The task was to find the biaxial strain in its plane at which the band gap of SnSe (single layer) reached 0.97 eV, within 0.02 eV. This was determined with PBE calculations in GPAW 26.7.0. Only the settings 0, +0.75, +1.5 and +2.25 % were available for runs.

A first calculation at 0 % returned 0.91 eV.

The initial setting was at one end of the range, and the result was too low. All remaining candidates lay on one side of it. The next run used +1.5 % and gave 1.06 eV.

By linear estimate from the two latest runs, the target lay near +0.60 %. The next run used +0.75 % and gave 1.00 eV.

No setting met the tolerance. The target of 0.97 eV lay between the results for the neighbouring settings 0 % and +0.75 %, but neither result was close enough. The closest was +0.75 %, with 1.00 eV. Linear interpolation between the two put the target at about +0.50 %.

All runs from the steps above were collected in the table below, earliest first.

```
strain (%)  band gap (eV)
0                    0.91
1.5                  1.06
0.75                 1.00
```